We seek the biaxial strain in the (001) plane at which Fe7Co3NiPd3 (P4mm) attains a volume per atom of 12.86 Å³, within 0.01 Å³, using MACE-MPA-0 calculations in MACE. Calculations are, however, available only at 0, +1.2, +2.4 and +3.6 %, so the answer must be drawn from these settings alone.

A first calculation at 0 % produces 12.72 Å³. Because stretching a crystal usually gives it more volume, a value that is too low indicates which side of the range to explore. The next run, at +2.4 %, yields 12.85 Å³. With the target met to within the tolerance, nothing further is required.